This search looks among 13 crystals that contain lithium for a volume per atom of 19.12 Å³ within 0.60 Å³. Candidates are taken one by one, and each is calculated with PBE in VASP. We already have the mean atomic mass for each crystal, as follows.

```
candidate,mean atomic mass (u)
LiSi2B3 (P6/mmm),16
Li2AlO2 (P-3m1),15
Li5Cl3 (Im-3m),18
LiSi2B3 (R-3m),16
Li2Bi (P6/mmm),74
Li2TiO2 (P6/mmm),19
Li2Y (I4/mmm),34
Li2B (antifluorite),8
CsLi2 (P-6m2),49
LiSnF4 (P4/mmm),34
Li2Cd (cubic Laves),42
LiPS3 (P6_3/mmc),27
LiHg2 (cubic Laves),136
```

Among crystals that contain lithium, a higher mean atomic mass has mostly gone with a larger volume per atom in earlier results. This guides which candidate to try next.

Starting with LiSi2B3 (P6/mmm), we obtain 17.45 Å³. The value is too low. Li2TiO2, whose mean atomic mass is higher at 19 u, comes next and gives 9.76 Å³. This goes against the rule: Li2TiO2 is further from the target, not closer. The mean atomic mass evidently does not decide everything, and the search goes on. Because the last result is too low, the next choice is CsLi2, a crystal with a higher mean atomic mass (49 u). It gives 45.26 Å³. We next take LiPS3, whose mean atomic mass of 27 u is closest to the linear estimate of 27 u from the last two results. It gives 19.16 Å³. The result is within the tolerance, so this is the crystal we were looking for.